We're looking among 10 films that contain indium for one with a surface energy of 0.555 J/m², to within 0.040 J/m². We work through them one by one, using MACE-MPA-0 in MACE.

Let's start from what we have: the mean nearest-neighbour distance of every candidate, known from earlier calculations.

<table>
<tr><th>candidate</th><th>crystal structure</th><th>film</th><th>mean nearest-neighbour distance (Å)</th></tr>
<tr><td>ScAlInN3(010)</td><td>Imm2</td><td>6.7 Å</td><td>2.137</td></tr>
<tr><td>GaInN2(010)</td><td>R-3m</td><td>7.9 Å</td><td>2.109</td></tr>
<tr><td>CaAlInO4(11-20)</td><td>R3m</td><td>5.1 Å</td><td>1.957</td></tr>
<tr><td>AlGa2In2P5(11-20)</td><td>R3m</td><td>4.0 Å</td><td>2.371</td></tr>
<tr><td>Ga3InSbAs3(010)</td><td>Cm</td><td>6.3 Å</td><td>2.513</td></tr>
<tr><td>GaInSbN(11-20)</td><td>P3m1</td><td>3.9 Å</td><td>2.119</td></tr>
<tr><td>GaIn2As3(11-20)</td><td>P3m1</td><td>10.7 Å</td><td>2.563</td></tr>
<tr><td>AlIn2Sb2P(010)</td><td>Imm2</td><td>6.6 Å</td><td>2.619</td></tr>
<tr><td>Sc4InN5(100)</td><td>C2/m</td><td>9.2 Å</td><td>2.105</td></tr>
<tr><td>InBSb2(11-20)</td><td>P3m1</td><td>8.1 Å</td><td>2.408</td></tr>
</table>

Looking at earlier results for films that contain indium, we see that a larger mean nearest-neighbour distance usually comes with a lower surface energy. That tells us where to look. Starting with GaIn2As3(11-20), the result is 0.467 J/m². This is too low. A crystal with a smaller mean nearest-neighbour distance is next. This is Ga3InSbAs3(010), with a mean nearest-neighbour distance of 2.513 Å. It gives 0.458 J/m². So Ga3InSbAs3(010) took us further from the target, even though mean nearest-neighbour distance said otherwise. Mean nearest-neighbour distance is only a rough guide, and the search continues. Since the result is below the target, we pick InBSb2(11-20) with its smaller mean nearest-neighbour distance of 2.408 Å. That gives 0.161 J/m². So InBSb2(11-20) took us further from the target, even though mean nearest-neighbour distance said otherwise. Mean nearest-neighbour distance is only a rough guide, and the search continues. Since the result is below the target, we pick AlGa2In2P5(11-20) with its smaller mean nearest-neighbour distance of 2.371 Å. That gives 0.562 J/m². That matches the target of 0.555 J/m² within the tolerance, so this crystal is the one we wanted.